Finding the strain along [001] under uniaxial stress that gives PbTiO3 (P4mm) the wanted uniaxial stress

The task is to find out at which strain along [001] under uniaxial stress the uniaxial stress of PbTiO3 (P4mm) equals 0.046 GPa, within 0.020 GPa, using calculations with PBEsol in GPAW. Only the settings -1, -0.5, +0.5 and +1 % can be used for the runs, so we have to pick from this list.

The calculation at +1 % comes first and gives 0.130 GPa.

So far the value is too high. Here some physics helps: more stretching needs more tensile stress. Following that, we try -0.5 % and get -0.120 GPa.

If we draw a straight line through the last two results, it hits the target at about +0.50 %. We run the nearest available setting, +0.5 %, and get 0.046 GPa.

We have hit the target of 0.046 GPa closely enough, so no more runs are needed. In total the search took three runs.